**Search among crystals that contain cobalt for a target transverse speed of sound**

Which of 10 crystals that contain cobalt has a transverse speed of sound of 2.395 km/s, within 0.070 km/s? Candidates are calculated one after another with SevenNet-0 in SevenNet. The following table gives the mean atomic mass of each candidate, known in advance.

```
candidate	structure	mean atomic mass (u)
Y2CoSn8	P4/mmm	108
Co2CuRu	Cm	71
InFe2Co4Ge	R-3m	67
In6CoCu2Au3	P2/m	122
Co3Cu	P-6m2	60
ZnCo2Si	P4/mmm	53
ZnCo3C	Pm-3m	51
Co5Cu	P-6m2	60
Fe2CoNi	Cm	57
Al2Co	CdI2 type	38
```

Earlier results for crystals that contain cobalt show that those with a higher mean atomic mass mostly have a lower transverse speed of sound. This is used to guide the choice of candidates.

InFe2Co4Ge is calculated first, giving 2.205 km/s. The result is too low. Co3Cu, whose mean atomic mass is lower at 60 u, follows and gives 2.345 km/s. The search among the crystals ends here, since this one fulfils the condition.